Here is the question. Which of these 10 crystals that contain manganese has a density of states near the Fermi level of 0.462 states/eV per atom, within 0.020 states/eV per atom? We calculate the density of states near the Fermi level one candidate at a time, with r2SCAN in the unnamed code. One point on the geometry. The structures come from an earlier relaxation with PBE. The mean atomic mass is available for all candidates. Here are the values:

```
candidate   structure  mean atomic mass (u)
MnFe7N2        P4/mmm                 47.39
Mn2Ni4HgGe       R-3m                 77.23
MnAlNiSi        F-43m                 42.17
Mn6SnBi         P-6m2                 82.16
Mn2AlAs          P2_1                 52.95
MnRu3            Cmmm                 89.54
Mn2Co4HgGe       R-3m                 77.35
Mn3Co3Pt2        P4mm                 91.47
Y2Mn2N3Cl3      P-6m2                 43.61
Mn2ZnPd        P4/mmm                 70.42
```

We can lean on earlier results for crystals that contain manganese. In those, the density of states near the Fermi level is mostly higher where the mean atomic mass is higher. So we pick candidates with that in mind. We start with Mn2Ni4HgGe. The result is 0.700 states/eV per atom. The value is above the target. Next comes a crystal with a lower mean atomic mass: Mn2AlAs, at 52.95 u. Its result is 0.506 states/eV per atom. The last two results define a straight line. That line reaches the target near a mean atomic mass of 47.44 u. So we take MnFe7N2, at 47.39 u, and get 0.544 states/eV per atom. The rule of thumb fails for MnFe7N2. Its result is further from the target. The mean atomic mass is only part of the picture. To bring the value down, we choose a lower mean atomic mass. MnAlNiSi has 42.17 u and gives 0.463 states/eV per atom. This is close enough to 0.462 states/eV per atom. So this crystal is the one we wanted.